Finding the pressure that gives Zn3CdSe2S2 (P3m1) a wanted minimum direct gap

At which pressure does the minimum direct gap of Zn3CdSe2S2 (P3m1) reach 0.945 eV, within 0.010 eV? This is answered with PBE calculations in the unnamed plane-wave code. The calculations are limited to 0, 2, 4, 6 and 8 GPa, and no other settings are possible.

Run 1 is at 0 GPa. It gives 0.719 eV.

Next run: 2 GPa, which gives 0.787 eV. It was chosen because the first run used a setting at one end of the range and gave too low a value, so all remaining candidates lie on one side.

The linear estimate from the last two runs is about 6.6 GPa. The nearest setting that can be used is 6 GPa. It gives 0.898 eV.

A linear estimate through the two latest runs points to about 7.7 GPa. Taking the nearest setting, 8 GPa, we obtain 0.944 eV.

That is within tolerance: 8 GPa gives 0.944 eV, after four runs in all.

The following table sets out each of these runs in the order in which it was made.

| pressure (GPa) | minimum direct gap (eV) |
|---|---|
| 0 | 0.719 |
| 2 | 0.787 |
| 6 | 0.898 |
| 8 | 0.944 |